The question here is at which pressure the lattice parameter c of ReMo (Cmm2) reaches 13.196 Å, within 0.006 Å. I answered it with PBE calculations in VASP. The calculations can only be done at 0, 3, 6 and 9 GPa.

At 3 GPa, the first run gives 13.278 Å. So far the result is too high. Since pressure usually shortens the lattice parameters, the next setting should be 6 GPa. The run with 6 GPa gives 13.238 Å.

A linear estimate from the last two runs puts the target near 9.1 GPa. The closest setting I can use is 9 GPa. The result there is 13.200 Å. The result matches 13.196 Å within the tolerance. So the search stops after three runs.